Which of 14 point defects in crystals that contain phosphorus has a change in volume per atom of −1.30 %, within 0.20 %? Candidates were calculated one at a time using LDA in CP2K. From earlier calculations, the distance to the site's neighbours was available for every candidate:

| candidate | crystal structure | defect | mean distance to neighbours (Å) |
|---|---|---|---|
| MgCuPI | Pmm2 | 12.5% Te | 2.663 |
| Al4Sb2AsP | R3m | Ge-doped, cell of 32 atoms | 2.437 |
| GaInSbP | P3m1 | 25% Sn | 2.675 |
| In3AgP2Se2 | P-4m2 | Te-doped, cell of 32 atoms | 2.838 |
| AlIn3As2P2 | Pmm2 | N-doped, cell of 32 atoms | 2.206 |
| Al8P3N5 | P3m1 | 12.5% Pb | 2.553 |
| InP | rock salt | Cd-doped, cell of 32 atoms | 2.732 |
| Al6SbAs4P | C222 | 12.5% Te | 2.679 |
| In2PTe | R-3m | Se-doped, cell of 28 atoms | 2.879 |
| AlGa2In3P6 | P3m1 | 5.56% Ge | 2.531 |
| CdP2 | Pna2_1 | Te-doped, cell of 24 atoms | 2.587 |
| Al2Ga3As2P3 | R3m | Si-doped, cell of 30 atoms | 2.359 |
| AlPS4 | P-42c | Sn-doped, cell of 24 atoms | 2.564 |
| Ga3As2P | Pmm2 | S-doped, cell of 24 atoms | 2.442 |

The candidates were ordered using a trend found in earlier results for point defects in crystals that contain phosphorus: those with a larger distance to the site's neighbours mostly had a larger change in volume per atom. The search started with MgCuPI with 12.5% Te, which gave 2.19 %. The value was above the target. Ge-doped Al4Sb2AsP followed, with a smaller distance to the site's neighbours of 2.437 Å, and yielded 0.56 %. To bring the value down, a smaller distance to the site's neighbours was needed. Si-doped Al2Ga3As2P3, at 2.359 Å, was calculated and returned −0.26 %. Drawing a straight line through the last two points gave a distance to the site's neighbours of about 2.260 Å. N-doped AlIn3As2P2, with 2.206 Å, was nearest among those left and yielded −2.91 %. Result: no crystal found. The rule used for the search, together with the results obtained, indicated a distance to the site's neighbours between 2.206 Å and 2.359 Å. None of the candidates not yet tried lay within those limits. The closest was Si-doped Al2Ga3As2P3, at −0.26 %. In total, four runs were made.